The task is to find the strain along a shortest lattice vector under uniaxial stress at which W3SeS5 (single layer) has a minimum direct gap of 1.76 eV, within 0.01 eV. I use r2SCAN in VASP for the calculations. Runs are available at 0, +0.75, +1.5 and +2.25 % and at no other setting.

The first calculation is at 0 %. It gives 1.88 eV.

Too high on the first run, at a setting that cannot be pushed further: so the remaining candidates all lie on one side. The next run uses +0.75 % and gives 1.84 eV.

By a straight line through the two most recent points, the target lies at about +2.25 %. At +2.25 %, the closest setting I can use, I get 1.76 eV.

That is close enough to 1.76 eV, and the search ends.